I looked for a crystal among 12 crystals that contain sulfur whose band gap is 1.250 eV, allowing 0.070 eV either way, using LDA in FLEUR on one candidate at a time. The geometries come from an earlier relaxation with PBEsol. Each candidate is listed with its mean atomic mass, known beforehand.

| candidate | structure | mean atomic mass (u) |
|---|---|---|
| Cd2PbS3 | Imm2 | 88.0 |
| MgCd2SeS2 | P3m1 | 65.4 |
| Be4Te3S | P-43m | 56.4 |
| MgZnSi2S6 | P1 | 33.8 |
| Cd3SeS2 | I-4m2 | 80.1 |
| ScCuTeS | Pmm2 | 67.0 |
| Hg4SnTeS4 | R3m | 117.7 |
| LuTi2S4I | P4/mmm | 65.7 |
| Be4TeS3 | P-43m | 32.5 |
| Hg4Se3S | Pm-3m | 133.9 |
| PtTeS | F-43m | 118.2 |
| Pb4TeSe2S | Pmmm | 143.3 |

The choice is guided by earlier results for crystals that contain sulfur, where a higher mean atomic mass has mostly come with a smaller band gap. The first candidate is Hg4SnTeS4, and its band gap comes out as 0.000 eV. To bring the value up I go to a lower mean atomic mass: MgCd2SeS2 at 65.4 u gives 1.251 eV. The result for MgCd2SeS2 is 1.251 eV, which meets the target. In total I made two runs.